## Screening crystals that contain tin for a given band gap

Which of the 12 crystals that contain tin has a band gap of 0.76 eV, to within 0.10 eV? Calculations with r2SCAN in GPAW 26.7.0 answer this, taking one candidate at a time. All calculations use structures previously relaxed with PBEsol. The mean atomic mass of each candidate, known beforehand, is given in the table.

| candidate | structure | mean atomic mass (u) |
|---|---|---|
| TiSnC2 | P-4m2 | 47.65 |
| Si6GeSn | Pm | 44.98 |
| Zr3Hf4Sn | Pmm2 | 138.29 |
| Ga4CdSnO8 | F-43m | 45.57 |
| Sn2IF3 | Cmcm | 70.22 |
| GeSnS2 | Cmc2_1 | 63.86 |
| NiSnTe2 | R-3m | 108.15 |
| SnSiO4 | F-43m | 35.13 |
| SrCaSn2O6 | Fm-3m | 46.11 |
| CsSnBrCl2 | P4/mmm | 80.48 |
| Si3Sn | P3m1 | 50.74 |
| Fe6CuSn4 | R-3m | 79.41 |

Among crystals that contain tin, a higher mean atomic mass has in earlier results mostly gone with a smaller band gap. The choice of candidates follows this rule.

Fe6CuSn4 is calculated first. Its band gap is 0.00 eV. Too low. Next: GeSnS2, with a lower mean atomic mass (63.86 u). Result: 0.76 eV. This is the crystal sought. The search is complete after two runs.